Finding a crystal with a given surface energy among films that contain zinc

We want a crystal among 14 films that contain zinc whose surface energy is 2.18 J/m² to within 0.07 J/m². Each candidate is calculated separately with r2SCAN in VASP 6.6.1. The mean nearest-neighbour distance of every candidate is known from earlier calculations and listed below.

\begin{tabular}{lrrr}
\hline
candidate & crystal structure & film & mean nearest-neighbour distance (Å) \\
\hline
ZnWO4(001) & P2/c & 12.3 Å & 1.86 \\
ZnSiN2(100) & Pna2\_1 & 10.5 Å & 1.76 \\
Zn2BeS3(11-20) & P3m1 & 5.5 Å & 2.16 \\
CdZnS2(11-20) & P3m1 & 3.9 Å & 2.31 \\
ZnIn4P4S(11-20) & R3m & 4.1 Å & 2.41 \\
Zn2HgTe3(11-20) & P3m1 & 8.8 Å & 2.64 \\
MgZn4S5(11-20) & R3m & 3.9 Å & 2.26 \\
ZnSe(10-10) & wurtzite & 13.8 Å & 2.41 \\
ZnPbS2(11-20) & R3m & 7.8 Å & 2.40 \\
KZnP(11-20) & P6\_3/mmc & 8.1 Å & 2.55 \\
LaZnSbO(100) & P4/nmm & 4.2 Å & 2.42 \\
ZnHg4Te5(11-20) & R3m & 6.8 Å & 2.74 \\
MgZnO2(10-10) & R-3m & 5.2 Å & 1.92 \\
CaZn2Sb2(10-11) & P-3m1 & 10.2 Å & 2.74 \\
\hline
\end{tabular}

Earlier results for films that contain zinc show that those with a larger mean nearest-neighbour distance mostly have a lower surface energy. This guides the choice.

The first candidate is ZnSe(10-10), with a surface energy of 0.38 J/m². To raise the value, the next choice has a smaller mean nearest-neighbour distance: ZnSiN2(100), with 1.76 Å, giving 2.15 J/m². The result meets the target, so this crystal ends the search.